The aim is to find the isotropic strain that brings the width of the top valence band of C (diamond) to 9.3 eV with a tolerance of 0.1 eV. Calculations are carried out at the LDA level in the unnamed code. No settings other than -2.5, -1.5, 0, +1.5 and +3 % were included in the calculations.

The first calculation, at 0 %, gives 8.6 eV. With the result too low and only one point available, the trend cannot be inferred, so we also calculate at +3 %, obtaining 7.9 eV.

A linear estimate from the two latest runs gives approximately -3.0 %. Running at the nearest available setting, -2.5 %, yields 9.3 eV. As this matches 9.3 eV within the tolerance, the procedure is complete after three runs.